Search over shear strain between [001] and [110] for a wanted mean nearest-neighbour distance in ZnTe (zinc blende)

Search over shear strain between [001] and [110] for ZnTe (zinc blende), target mean nearest-neighbour distance 2.636 Å within 0.001 Å, using Stillinger-Weber in LAMMPS. Choice of setting is restricted to 0, +1.5, +3 and +4.5 %.

First run at +3 %: 2.630 Å. Too low, and the direction is not yet known, so a second run at 0 %: 2.642 Å. The last two points, joined by a straight line, give about +1.5 %. Closest available is +1.5 %, giving 2.636 Å. That meets the target of 2.636 Å within tolerance after three runs. Search complete.

The runs are collected in the table below, earliest first.

```
strain (%)	mean nearest-neighbour distance (Å)
3	2.630
0	2.642
1.5	2.636
```